The task is to find a biaxial strain in the (001) plane for Al2SbAs (P-4m2). At that biaxial strain in the (001) plane, the mean nearest-neighbour distance should be 2.5513 Å, within 0.0010 Å. Calculations with PBEsol in GPAW 26.7.0 answer this. The settings at which a calculation may be performed are restricted to 0, +1, +2 and +3 %.

A first calculation at 0 % gives 2.5328 Å. So far the result was too low. It is known that stretching a crystal usually moves its atoms apart. That pointed to +1 % as the next setting. The run gave 2.5419 Å. The last two runs give a straight line. That line hits the target at roughly +2.0 %. So the next run is at +2 %. It yields 2.5509 Å. This result is within the tolerance. In total the search used three runs.